HfMoN2 (P-3m1): finding the biaxial strain in the (11-20) plane that gives the wanted mean nearest-neighbour distance

For HfMoN2 (P-3m1), which biaxial strain in the (11-20) plane gives a mean nearest-neighbour distance of 2.218 Å? A result within 0.002 Å counts. We find out with PBE in VASP. Keep the available settings in mind. They are -2, -1, 0, +1 and +2 %, and nothing in between.

Our first setting is -2 %. It gives 2.206 Å.

With the value too low, we look to what we know: stretching a crystal usually moves its atoms apart. This points to -1 %, which gives 2.218 Å. Good, that is within the tolerance. No more runs are needed.